**Degree of spin polarisation near the Fermi level across crystals of space group F-43m that contain tin: finding a suitable candidate**

Among 10 crystals of space group F-43m that contain tin, we want the one whose degree of spin polarisation near the Fermi level lies within 2.00 % of 34.58 %. We calculate the degree of spin polarisation near the Fermi level for one candidate at a time with PBE, using GPAW. Earlier calculations give the following values of volume per atom for the candidates:

```
candidate,volume per atom (Å³)
CoNi2Sn,13.08
MnGaNiSn,16.20
MnInNiSn,18.26
MnAlPtSn,17.41
MnAlCoSn,15.20
MnCoNiSn,13.75
MnNiGeSn,16.83
MnNiRhSn,14.88
MnAlNiSn,15.66
CoCuAgSn,15.50
```

For crystals of space group F-43m that contain tin, previous results indicate that the degree of spin polarisation near the Fermi level mostly falls as the volume per atom rises: a larger volume per atom tends to mean a lower degree of spin polarisation near the Fermi level. The choice of candidate follows this trend. The calculation for CoCuAgSn, our first candidate, returns 41.71 %. That is above the target, so the next candidate should have a larger volume per atom: MnAlNiSn, whose volume per atom is 15.66 Å³. It gives 58.38 %. The result for MnAlNiSn moved away from the target, against the rule of thumb, so volume per atom is not all that counts. The search continues. Since the value is too high, the next choice is MnAlPtSn, whose volume per atom of 17.41 Å³ is larger. It yields 35.90 %. This is close enough to the target, and the search among the candidates ends here after three runs.